Among 12 silver-doped crystals, which one has a substitution energy of 0.5 eV, within 0.1 eV? To answer this, we calculate the substitution energy with PBE in the unnamed code, one candidate after another. The distance to the site's neighbours of each candidate is known from earlier calculations. The values are listed below.

```
candidate	crystal structure	defect	mean distance to neighbours (Å)
Mg3Zn5O8	Cm	Ag-doped, cell of 32 atoms	2.233
Au3Pt5	I4/mmm	Ag-doped, cell of 32 atoms	2.847
TiPt	Pmma	Ag-doped, cell of 32 atoms	2.855
LuInAu2	Heusler	Ag-doped, cell of 32 atoms	3.033
CdS	wurtzite	Ag-doped, cell of 36 atoms	2.540
Zn2SiSnO6	R3	Ag-doped, cell of 40 atoms	2.186
LuNi2B2C	I4/mmm	Ag-doped, cell of 30 atoms	2.271
TaRe	Cmmm	Ag-doped, cell of 32 atoms	2.838
Os	hcp	Ag-doped, cell of 36 atoms	2.775
TiTa2NbC4	R3m	Ag-doped, cell of 32 atoms	2.338
AlInHgSe2S2	C2	Ag-doped, cell of 35 atoms	2.582
Al2Ir	P4/mmm	Ag-doped, cell of 24 atoms	2.673
```

Earlier results for silver-doped crystals show a pattern. Those with a larger distance to the site's neighbours mostly have a lower substitution energy. This guides the choice of candidates.

We begin with Ag-doped AlInHgSe2S2. The result is 0.9 eV.

The value is too high. A larger distance to the site's neighbours is called for, so Ag-doped Al2Ir comes next (2.673 Å). The result is 2.8 eV.

The result for Ag-doped Al2Ir moved away from the target, against the rule of thumb. The distance to the site's neighbours is not all that counts. The search continues. Since the value is too high, we look for a larger distance to the site's neighbours. Ag-doped LuInAu2 has 3.033 Å, and its result is 0.6 eV.

The result matches the target of 0.5 eV. This crystal is the one sought.